The task is to find, among 13 point defects in crystals that contain germanium, a crystal with a maximum gap near the Fermi level of 0.54 eV within 0.04 eV. We use r2SCAN+rVV10 in the unnamed plane-wave code and treat the candidates one by one.

The following table gives, for every candidate, the distance to the site's neighbours known from earlier calculations.

```
candidate     crystal structure                      defect  mean distance to neighbours (Å)
Li2GeO3                  Cmc2_1  Al-doped, cell of 36 atoms                             1.75
ZnGeP2                    I-42d  Se-doped, cell of 32 atoms                             2.50
GeO2                     rutile  Co-doped, cell of 24 atoms                             1.87
GeSnSeS                      Pm  In-doped, cell of 32 atoms                             2.68
GeSb2Te4                    R3m   Y-doped, cell of 28 atoms                             3.06
Ge4TeSe2S                    Pm  Bi-doped, cell of 32 atoms                             2.80
Ge2As2Te5                 P-3m1  Sb-doped, cell of 36 atoms                             3.02
GeS2                   P4_2/nmc  Se-doped, cell of 24 atoms                             2.36
Ge3I5Br                    P3m1                    16.7% In                             3.09
Ge4TeSeS2                    Pm                       25% N                             1.92
Ge4SnTe4S                   R3m  Sb-doped, cell of 30 atoms                             2.76
Ge2Sn4Te3Se3                 Pm  Sb-doped, cell of 24 atoms                             3.07
GeS                        Pnma  Se-doped, cell of 32 atoms                             2.54
```

The choice of the next candidate follows a trend seen in earlier results for point defects in crystals that contain germanium: a larger distance to the site's neighbours mostly comes with a smaller maximum gap near the Fermi level. We begin with Sb-doped Ge2Sn4Te3Se3, which gives 0.24 eV. Too low a value calls for a smaller distance to the site's neighbours. With 3.02 Å, Sb-doped Ge2As2Te5 fits, and its calculation yields 0.28 eV. The value lies below the target. We therefore choose Bi-doped Ge4TeSe2S, with a smaller distance to the site's neighbours of 2.80 Å, and obtain 0.33 eV. From a linear estimate through the last two points, the target requires a distance to the site's neighbours near 1.88 Å. The nearest remaining candidate is Co-doped GeO2, at 1.87 Å, which gives 0.55 eV. The crystal therefore satisfies the condition, and the search stops here.